I search for the thickness of a film with (110) faces that brings the mean nearest-neighbour distance of PdPtS2 (Pmm2) to 2.280 Å ± 0.001 Å, calculating with PET-OMAD-S in UPET. Runs are available at 6, 9, 12.1 and 15.1 Å and at no other settings.

At 9 Å, the result is 2.270 Å.

The value is below the target. To find the direction, I run a second point at 15.1 Å, which gives 2.283 Å.

The target lies between the results at 9 Å and 15.1 Å, so I run 12.1 Å, between them. It gives 2.279 Å.

This meets the target within the tolerance, which ends the search after three runs.